For Zn2TeSe (P-4m2), the task is to find the biaxial strain in the (100) plane at which the mean nearest-neighbour distance comes to 2.517 Å, give or take 0.001 Å. The runs were done with Stillinger-Weber in LAMMPS 22 Jul 2025. One thing to be aware of is that the setting cannot be varied freely. Runs are possible at -1, -0.5, 0, +0.5 and +1 % and at no other values.

At 0 %, the starting point, the result is 2.521 Å. The current result is too high, and stretching a crystal usually moves its atoms apart. Putting those two together, the next setting to try was −1 %. It gave 2.510 Å. If the value changed linearly, the target would be reached near −0.36 %. So the next run is at −0.5 %, the nearest setting available, giving 2.515 Å. Between −0.5 % and 0 % there is no setting left to try, and neither result is within the tolerance of the target. The target, 2.517 Å, lies between them. The nearest result is that of −0.5 %, 2.515 Å, and a linear interpolation puts the crossing at about −0.33 %.